# Screening crystals of space group R3 by formation energy

We looked for a crystal among 15 crystals of space group R3 whose formation energy is -0.435 eV/atom, within 0.090 eV/atom, calculating one candidate at a time using SevenNet-0 in SevenNet 0.13.0.

We already know the mean atomic mass for all candidates, as shown below.

| candidate | mean atomic mass (u) |
|---|---|
| CaZn5O6 | 38.6 |
| Mg2SiGeSe6 | 62.3 |
| Pd4Si3Ge | 72.8 |
| CsKSnH6O6 | 26.2 |
| In3BiO6 | 64.9 |
| MgZn4CdO6 | 41.2 |
| Zn2SiSnO6 | 37.4 |
| Mg2HfSnO6 | 44.2 |
| Li2TaNbO6 | 38.4 |
| Co8Si3Ge5 | 57.4 |
| ScAl2BiO6 | 40.4 |
| Y3ScO6 | 40.8 |
| Al6AsP5 | 32.6 |
| In6AsP5 | 76.6 |
| Co6PdPtSi8 | 55.0 |

For crystals of space group R3, previous calculations suggest a simple rule: where the mean atomic mass is higher, the formation energy is mostly higher. The next candidate is picked accordingly.

A first calculation for In3BiO6 yields a formation energy of -1.492 eV/atom. Below the target, so the search turns to a higher mean atomic mass. For In6AsP5, with a mean atomic mass of 76.6 u, the result is -0.214 eV/atom. A linear estimate from the last two results points to a mean atomic mass near 74.6 u. The closest remaining candidate is Pd4Si3Ge, at 72.8 u, which yields -0.481 eV/atom. That settles it. This crystal is the one looked for, after three runs in total.